# Finding the strain along [0001] under uniaxial stress that gives Pb7Se3S4 (R-3m) a target volume per atom

You vary the strain along [0001] under uniaxial stress for Pb7Se3S4 (R-3m) until its volume per atom comes to 28.48 Å³ within 0.01 Å³. The calculations run in UPET with PET-OMat-S. For this task, you pick your runs from 0, +0.75, +1.5 and +2.25 % and from nothing else.

A first calculation at 0 % gives 28.30 Å³.
So far the result is too low. We know that stretching a crystal usually gives it more volume. This tells us which side to search, and the next run uses +1.5 %, which gives 28.42 Å³.
A straight line through the two latest points meets the target at roughly +2.25 %. At +2.25 %, the nearest setting, the result is 28.48 Å³.
That meets the target within the tolerance. The search ends here, after three runs.